This page tracks a search through 11 crystals of space group Cm for a transverse speed of sound of 0.9 km/s within 0.1 km/s, with each candidate calculated separately in UPET 0.3.1 at the PET-OMat-S level.

For guidance, the table below gives the known mean atomic mass of each candidate.

```
candidate	mean atomic mass (u)
YSc2In3N6	50.6
ZnCd3Te2Se2	102.0
NiPt3W	165.6
Al3Ga3Sb2As4	69.4
GePb6C	166.0
Si4Ge4SnPbC2	62.7
GeSn6C	99.6
Ge4TeSe2S5	61.4
Zr7HfC3N5	57.7
Al3GaIn2P6	47.2
Ga3SbAsP	72.8
```

For crystals of space group Cm, earlier results suggest that the mean atomic mass and the transverse speed of sound mostly move in opposite directions, so those with a higher mean atomic mass tend to have a lower transverse speed of sound. This guides the choice.

A first calculation for GeSn6C gives a transverse speed of sound of 1.8 km/s. That is too high, so a crystal with a higher mean atomic mass is next: NiPt3W, whose mean atomic mass is 165.6 u. It gives 2.3 km/s. Contrary to the rule of thumb, NiPt3W takes us further from the target, which shows that the mean atomic mass alone does not decide the outcome. We carry on from here. Because the result is too high, we choose GePb6C next, whose mean atomic mass of 166.0 u is higher. Its value is 1.0 km/s. This crystal meets the tolerance, and the search closes after three runs.